### Maximum atomic spin moment across crystals that contain bismuth: a targeted search

Among 12 crystals that contain bismuth, one is sought whose maximum atomic spin moment lies within 0.20 μB of 0.83 μB. Each candidate is calculated in turn with r2SCAN in the unnamed plane-wave code. Earlier calculations give the following values of volume per atom for the candidates.

```
candidate,structure,volume per atom (Å³)
LaGd3Pt4Bi4,P-43m,26.148
Eu3BiP,P-6m2,39.811
LaMnBiO,P4/nmm,22.537
Gd4BiSbO4,Pmmn,20.543
LaFe2BiO6,R3,12.419
LaGdPt2Bi2,P-4m2,26.723
CrBiO3,R3c,11.904
MnBiO3,R3,12.303
TiAl2BiO6,R32,10.079
Ba2FeBiO6,Fm-3m,14.221
Gd4BiSbO4,P4/mmm,20.563
Gd4BiSbN4,P4/mmm,21.651
```

Within crystals that contain bismuth, the volume per atom and the maximum atomic spin moment have so far tended to rise together, those with a larger volume per atom mostly having a larger maximum atomic spin moment. This informs the selection.

LaGd3Pt4Bi4 is calculated first, giving a maximum atomic spin moment of 7.04 μB. This is too high, so a crystal with a smaller volume per atom is taken next: TiAl2BiO6, with 10.079 Å³. It gives 0.77 μB. This is the crystal that was sought, and the search ends.